At which pressure does the lattice parameter b of TaNb4N5 (C2/m) reach 3.083 Å, within 0.001 Å? Calculations with MACE-MPA-0 in MACE answer this. A run can be set up at 0, 5, 10 and 15 GPa, but not at any other setting.

The search starts at 0 GPa. The result is 3.110 Å. So far the result is too high. It is known that pressure usually shortens the lattice parameters. This points to 10 GPa as the next setting, which gives 3.093 Å.

A straight line through the last two points crosses the target at about 15.9 GPa. Of the available settings, 15 GPa is nearest. It gives 3.083 Å. This result is close enough to the target, so no further run is needed.